This page records a search for the share of Zr replaced by Hf at which the bulk modulus of ZrN (rock salt) comes to 275.37 GPa, with a tolerance of 1.00 GPa. All runs use PBEsol in Quantum ESPRESSO. Any answer must be taken from the settings that can actually be run, which are 0, 25, 50, 75 and 100 %.

The search begins with a run at 75 %, giving 286.12 GPa. The value is too high, but one run alone does not tell us which way to move. A second run at 50 % gives 279.87 GPa.

Drawing a straight line through the last two results puts the target at roughly 32 %. We therefore run at 25 %, the closest setting available, and get 275.20 GPa. The result lies within the tolerance, which ends the search after three runs.